**Searching films that contain oxygen for a chosen ionisation energy**

The task is to find which of 9 films that contain oxygen has an ionisation energy of 6.722 eV, within 0.070 eV. The ionisation energy is calculated for one candidate at a time with vdW-DF2 in SIESTA. The crystal structures were relaxed beforehand with PBEsol, a different method from the one used for these values. We start from the band gap of the candidates, taken from earlier calculations and collected in the table below.

| candidate | crystal structure | film | band gap (eV) |
|---|---|---|---|
| CdSnO3(0001) | R-3 | 10.0 Å | 1.634 |
| LuVO4(001) | I4_1/a | 8.2 Å | 2.553 |
| Sc2O3(0001) | R-3c | 7.1 Å | 4.814 |
| ZnCd2HgO4(11-20) | P3m1 | 8.7 Å | 0.639 |
| Mg2TiSiO6(100) | – | 10 Å, Ti at the surface | 3.031 |
| Mg2SiSnO6(100) | – | 10 Å, Sn at the surface | 2.333 |
| Pb2O3(010) | Cmcm | 11.1 Å | 1.164 |
| MgGeO3(001) | C2/c | 5.1 Å | 2.725 |
| In2O3(001) | C2/m | 19.8 Å | 0.685 |

Earlier results for films that contain oxygen show that those with a larger band gap mostly have a higher ionisation energy. This guides which candidate to try next.

First up is CdSnO3(0001), with a result of 6.643 eV. Too low, so we choose a larger band gap. The next candidate is Mg2SiSnO6(100) (2.333 eV), which gives 6.707 eV. Its result is within the tolerance, so the search stops here with this crystal as the answer.